For WSe2 (P6_3/mmc), a volume per atom of 19.20 Å³ is wanted, with a tolerance of 0.03 Å³. The strain along [0001] under uniaxial stress is changed from run to run, and the volume per atom is calculated each time with PBE+D3(BJ) in GPAW. For this question, the settings at which runs can be carried out are -3.6, -2.4, -1.2 and 0 %, and no others.

The first run is made at 0 %, and a value of 19.80 Å³ is obtained.

The result obtained so far is too high. This can be corrected by using the fact that stretching a crystal usually gives it more volume. On that basis −1.2 % is chosen, giving 19.59 Å³.

A linear estimate from the last two runs puts the target at about −3.4 %. Since the nearest setting that can be used is −3.6 %, the next run is made there. It gives 19.20 Å³.

The difference from the target, 19.20 Å³, is now within the tolerance, so the search can be ended.